The search covers 14 crystals of three elements, with the aim of finding a Young's modulus of 56.7 GPa (tolerance 10.0 GPa). Candidates were calculated one after another with PBEsol in Quantum ESPRESSO 7.5.

The mean nearest-neighbour distance of each candidate, taken from earlier calculations, is listed below.

| candidate | mean nearest-neighbour distance (Å) |
|---|---|
| NaYSe2 (R-3m) | 2.8845 |
| MgSO4 (Cmcm) | 1.5710 |
| MgZn2O3 (P3m1) | 1.9682 |
| ZnHg3S4 (P-43m) | 2.4143 |
| ScHfB4 (Pmmm) | 2.0360 |
| Zr3TiH8 (I4/mmm) | 1.9734 |
| SrClF (P4/nmm) | 2.6661 |
| BaICl (P4/nmm) | 3.2390 |
| HfSiSe (P4/nmm) | 2.6669 |
| MgPbSe2 (R-3m) | 2.8364 |
| GeSnS2 (P4/mmm) | 2.7777 |
| MgZnO2 (P3m1) | 1.9713 |
| Ba3CdO4 (Pm-3m) | 2.6799 |
| HfNbN2 (P4/mmm) | 2.2182 |

Within crystals of three elements, earlier results link a larger mean nearest-neighbour distance to a lower Young's modulus in most cases. The candidates were chosen on this basis.

For Zr3TiH8, the first candidate, the calculated Young's modulus is 83.5 GPa. Too high. Moving to a larger mean nearest-neighbour distance, the next candidate is ScHfB4 (2.0360 Å), which yields 525.6 GPa. ScHfB4 moved the result away from the target. The mean nearest-neighbour distance thus does not fully govern the outcome, and the search was continued. To lower the result, a candidate with a larger mean nearest-neighbour distance was selected: BaICl, with 3.2390 Å. It gives 34.1 GPa. Since the value falls short of the target, NaYSe2 was taken next because of its smaller mean nearest-neighbour distance of 2.8845 Å. The result is 65.7 GPa. The result matches the target of 56.7 GPa within the tolerance, so this is the crystal sought.